**Locating the strain along [010] under uniaxial stress at which ThO2 (Pnma) reached the desired transverse strain**

The question was at which strain along [010] under uniaxial stress the transverse strain of ThO2 (Pnma) would reach -0.237 %, within 0.050 %. Calculations with r2SCAN in the unnamed plane-wave code were used to answer it. No settings other than -2, -1, +1 and +2 % could be used for the runs.

Starting at +2 %, the calculation gave -0.515 %. So far the result had been too low. It is known that a crystal that is stretched in one direction usually shrinks across it. The search therefore moved to -1 %, and this gave 0.260 %. The last two runs, joined by a straight line, pointed to about +0.9 %. The next run was therefore made at +1 %, the nearest setting available, and gave -0.261 %. With this value inside the tolerance, the search was complete after three runs.